**Matching a required c-axis phonon-limited resistivity at 300 K among crystals that contain vanadium**

The search covers 10 crystals that contain vanadium for a c-axis phonon-limited resistivity at 300 K of 25 μΩ cm ± 1 μΩ cm. Each candidate is calculated separately with PBEsol in the unnamed code. The candidates and their Drude plasma energies, from earlier calculations:

| candidate | structure | Drude plasma energy (eV) |
|---|---|---|
| VS | WC type | 4.7 |
| V2CN | P-6m2 | 5.2 |
| NbVMo2 | P4/mmm | 8.1 |
| VN | P-62m | 3.1 |
| ZrVC2 | R-3m | 4.5 |
| TaNbVN3 | P-6 | 2.8 |
| VMoC | P3m1 | 5.1 |
| TiTaV2Ge2 | P4mm | 3.7 |
| ZrVB2 | P4/mmm | 5.8 |
| HfVMoC2 | R3m | 3.8 |

The choice is guided by earlier results for crystals that contain vanadium: where the Drude plasma energy is higher, the c-axis phonon-limited resistivity at 300 K is mostly lower.

The search starts with VS: c-axis phonon-limited resistivity at 300 K is 10 μΩ cm. TaNbVN3 follows, chosen for its lower Drude plasma energy of 2.8 eV. Result: 27 μΩ cm. Estimating linearly, the target corresponds to a Drude plasma energy of about 3.0 eV. VN, at 3.1 eV, is run next and gives 25 μΩ cm. With this result inside the tolerance, this crystal is the answer. The search ends.